The question was at which biaxial strain in the (100) plane the density of AlIn2N3 (Cmc2_1) would be 6.01 g/cm³, with a tolerance of 0.01 g/cm³. It was answered by runs with PBEsol+D3 in SIESTA. At no setting other than 0, +0.75, +1.5 and +2.25 % was a run possible.

At 0 %, the starting point, the result was 6.07 g/cm³. +1.5 % was tried next and gave 5.96 g/cm³. It had been chosen because the value was too high and because stretching a crystal usually lowers its density. A straight line through the last two runs reached the target at about +0.82 %. The nearest available setting, +0.75 %, gave 6.01 g/cm³. The result lay within the tolerance around the target of 6.01 g/cm³, so no further run was made.